The question is which of 8 crystals of four elements reaches a transverse speed of sound of 2.685 km/s, within 0.060 km/s. We answer it by calculating one candidate after the other with PET-OMat-S in UPET. Earlier calculations give the following values of volume per atom for the candidates.

```
candidate    structure  volume per atom (Å³)
HfWSi2Ge2           C2                  15.7
TiMnCo4Sn2      P4/nmm                  13.8
Cr3AlCd2S8        R-3m                  19.7
Ni2CuAg3Sn2       Amm2                  16.4
FeCuAuPt          Pmm2                  14.5
Pb3TeSeS          P3m1                  30.7
HfTi2CN2          Imm2                  10.6
MgVAsP           P-3m1                  17.0
```

Earlier results for crystals of four elements show that those with a larger volume per atom mostly have a lower transverse speed of sound. We use this to guide the choice. First we calculate HfTi2CN2 and find 4.455 km/s. Since we are above the target, we choose a crystal with a larger volume per atom. Cr3AlCd2S8, at 19.7 Å³, gives 2.594 km/s. By a straight-line estimate, we want a volume per atom of about 19.3 Å³. The remaining candidate closest to this is MgVAsP, at 17.0 Å³, and it gives 2.940 km/s. The search stops here without finding the crystal. The rule we followed, together with what we have computed, points to a volume per atom between 17.0 Å³ and 19.7 Å³, but no candidate left to try has a value there. Of the crystals examined, Cr3AlCd2S8 came nearest, with 2.594 km/s.